At which pressure does the lattice parameter c of Al2SbP (P-4m2) reach 5.6581 Å, within 0.0050 Å? PET-OMAD-S+D3(BJ) calculations in UPET answer this. You can run the calculation at 0, 1, 2 and 4 GPa, but at no other setting.

We start at 2 GPa and obtain 5.7102 Å. The current result is too high. Because pressure usually shortens the lattice parameters, the step goes to 4 GPa. It gives 5.6601 Å. The result is close enough to 5.6581 Å, and the search ends here.